The task was to find the pressure that brought the band gap of AlGa6Sb7 (Imm2) to 1.311 eV, within 0.020 eV. Calculations were done with HSE06 in VASP. The structures had been relaxed beforehand with r2SCAN. The available runs covered 0, 1.5, 3 and 6 GPa and no other settings.

The first run, at 0 GPa, gave 0.950 eV. Because the first run, at an extreme setting, already gave a value that was too low, the search could only move in one direction. 3 GPa came next and gave 1.217 eV.

Moving further in the same direction, we ran at 6 GPa and obtained 1.320 eV. That met the target. The final setting was 6 GPa, giving 1.320 eV, after three runs. An interpolation between the runs placed exactly 1.311 eV at about 5.74 GPa.